**Dependence of the band gap of Ga2TeSe (P-6m2) on strain along [11-20] under uniaxial stress**

Calculations with GPAW 26.7.0 with local orbitals at the PBE+D3(BJ) level are used to find the strain along [11-20] under uniaxial stress at which Ga2TeSe (P-6m2) has a band gap of 0.23 eV ± 0.01 eV. Runs exist for -2.4, -1.6, -0.8 and 0 % only. Other settings are not covered.

The search starts at 0 %, which gives 0.19 eV. −0.8 % is run second. The first run used an extreme setting and gave too low a value, which leaves only settings on one side. The value for −0.8 % is 0.25 eV. The search ends without a match. The target 0.23 eV lies between the results for the adjacent settings −0.8 % and 0 %, and both are outside the tolerance. −0.8 % comes closest (0.25 eV). A straight line between the two results gives about −0.53 %.